The aim is to find the biaxial strain in the (001) plane at which the volume per atom of Zr2HfTiO8 (I-42m) reaches 11.561 Å³, within 0.020 Å³. Calculations with PET-OMat-S in UPET 0.3.1 are used. Only the settings 0, +0.75, +1.5 and +2.25 % are accessible to the calculations.

The run at +1.5 % comes first and gives 11.448 Å³. As the value is too low and stretching a crystal usually gives it more volume, the next run uses +2.25 %. The result is 11.565 Å³. This is within tolerance of the target, 11.561 Å³, and the search ends after two runs.